**Maximum zone-centre phonon frequency without LO shift among crystals that contain tellurium**

Among 10 crystals that contain tellurium, a crystal with a maximum zone-centre phonon frequency without LO shift within 4 cm⁻¹ of 203 cm⁻¹ is sought. Each candidate is calculated in turn with PET-MAD-S 1.6, using UPET. The mean atomic mass of each candidate is already known and is listed below.

| candidate | structure | mean atomic mass (u) |
|---|---|---|
| Zn4Te3Se | R3m | 90 |
| CdHg2Te2S | P3m1 | 133 |
| ZnHg2Te2Se | Imm2 | 133 |
| Sn4PbTe3S2 | I4mm | 113 |
| Mg2Zn2TeSe3 | Cm | 68 |
| Sc2GeTe | R-3m | 73 |
| Zn5PbTe5Se | P3m1 | 104 |
| Ge5Te4S | Cm | 91 |
| MgZn2Te2Se | P3m1 | 82 |
| Zn3Te2Se | I-4m2 | 88 |

The choice is guided by earlier results for crystals that contain tellurium, in which a higher mean atomic mass mostly coincides with a lower maximum zone-centre phonon frequency without LO shift.

We start with Mg2Zn2TeSe3, which gives 305 cm⁻¹.

Above the target, the search moves to a higher mean atomic mass and takes ZnHg2Te2Se (133 u). This gives 183 cm⁻¹.

Being below the target, this calls for a lower mean atomic mass. Zn5PbTe5Se, at 104 u, gives 206 cm⁻¹.

This result lies within the tolerance, so this crystal is the one looked for.